# Finding the biaxial strain in the (001) plane that gives Ti2NbSi2Ge (P2/m) a wanted volume per atom

This section searches for the biaxial strain in the (001) plane that brings the volume per atom of Ti2NbSi2Ge (P2/m) to 15.401 Å³, within 0.040 Å³. All runs use PBEsol in VASP. The calculations are possible at 0, +1.5, +3 and +4.5 % and at no other setting.

The first run, at +3 %, gives 15.658 Å³.

The current value is too high, and stretching a crystal usually gives it more volume. The next setting is therefore +1.5 %. It returns 15.387 Å³.

This meets the target of 15.401 Å³ within the tolerance, and the search finishes after two runs.

If we interpolate between the runs, we find that exactly 15.401 Å³ lies at about +1.58 %.